**Which of the crystals of space group Cm that contain boron has the wanted shear modulus**

Which of the 12 crystals of space group Cm that contain boron has a shear modulus of 64.0 GPa, within 2.0 GPa? We calculate the shear modulus of one candidate after another with SevenNet-0 in SevenNet.

We begin from the volumes per atom obtained in earlier calculations, shown for each candidate in the table that follows.

| candidate | volume per atom (Å³) |
|---|---|
| Fe2CoPdB2 | 9.9 |
| Sc3MnBC3 | 11.7 |
| Sc2InBN4 | 14.5 |
| MnCoB | 8.9 |
| Fe2CoNiB2 | 8.9 |
| Fe2CoPtB2 | 10.0 |
| Al4GaB3Sb8 | 24.8 |
| Al2In2BP5 | 20.5 |
| AlIn3BP5 | 21.5 |
| AlB5Sb6 | 19.8 |
| FeNi3B4 | 8.1 |
| MnFe2CoB2 | 8.9 |

Within crystals of space group Cm that contain boron, those with a larger volume per atom have in earlier results mostly shown a lower shear modulus, so the volume per atom serves as a guide when choosing among the candidates.

1. We start with AlIn3BP5 and obtain a shear modulus of 26.0 GPa.
2. Since the result is below the target, we turn to a crystal with a smaller volume per atom, namely Sc3MnBC3 (11.7 Å³). It gives 61.9 GPa.
3. On a straight line through the last two points, the target corresponds to a volume per atom of about 11.1 Å³. We therefore take Fe2CoPtB2, whose volume per atom of 10.0 Å³ is the closest left, and obtain 46.2 GPa.
4. With Fe2CoPtB2, the value moved away from the target instead of towards it, which shows that the volume per atom is not the only factor. We continue the search. Since the result is below the target, we turn to a crystal with a smaller volume per atom, namely FeNi3B4 (8.1 Å³). It gives 64.5 GPa.

We have therefore found the crystal in question and can stop here.